## Search over biaxial strain in the (0001) plane for a target minimum direct gap of Si5GeC6 (P3m1)

It is to be determined at which biaxial strain in the (0001) plane the minimum direct gap of Si5GeC6 (P3m1) is 2.942 eV, with a tolerance of 0.009 eV. PBE calculations in the unnamed plane-wave code are used for this. Only the settings -4.5, -3, -1.5 and 0 % are available for the runs.

A first run was made at 0 %, giving 3.111 eV. Since the first run, at an extreme setting, gave a value that was too high, the settings on one side only are left. The next run is made with -1.5 %, giving 3.099 eV.

The next run was made further along, at -3 %, because the last step had not gone far enough. It gave 3.042 eV. According to a straight line through the last two points, the target lies at about -5.6 %. A run at the nearest setting, -4.5 %, yielded 2.941 eV. The value is accepted, since it falls within the tolerance of the target. The search ends after four runs.